The question was which of 12 crystals that contain ruthenium would reach a density of 8.06 g/cm³, to within 0.30 g/cm³. To answer it, the density was calculated for one candidate after another with SevenNet-l3i5, using SevenNet. Before the search began, the mean atomic mass of each candidate was known. It is given below.

```
candidate           mean atomic mass (u)
CaRuO3 (I4/mcm)                       38
Li4IrRuO6 (C2)                        35
Co2RuMo (P4/mmm)                      79
Ru4Si3Ge (Pm)                         70
Al2NiRu (P4mm)                        53
RuRe5 (P-62m)                        172
KLaRu2O6 (Imm2)                       48
Pd2IrRuGe2 (P-6m2)                   109
NiRu (P4/mmm)                         80
Ca2LaRuO6 (R-3)                       42
BaSrRu2O6 (Amm2)                      52
Co2RuSi6 (P-3m1)                      43
```

Since earlier results for crystals that contain ruthenium mostly paired a higher mean atomic mass with a higher density, this was used to decide which candidate to try.

The first candidate was Pd2IrRuGe2, with a calculated density of 12.22 g/cm³. This was too high, so a crystal with a lower mean atomic mass was chosen next: Co2RuMo, whose mean atomic mass was 79 u. It gave 10.43 g/cm³. A linear estimate based on the last two results gave a mean atomic mass of about 39 u. The closest remaining candidate, CaRuO3 at 38 u, gave 5.33 g/cm³. The last two results, joined by a straight line, pointed to a mean atomic mass of about 60 u. The next candidate was therefore Al2NiRu, with 53 u, and it gave 6.86 g/cm³. From a straight line through the last two results, the target corresponded to a mean atomic mass of about 65 u. Among the candidates left, Ru4Si3Ge was nearest at 70 u. Its result was 8.20 g/cm³. The result was within the tolerance, so this crystal was the one looked for.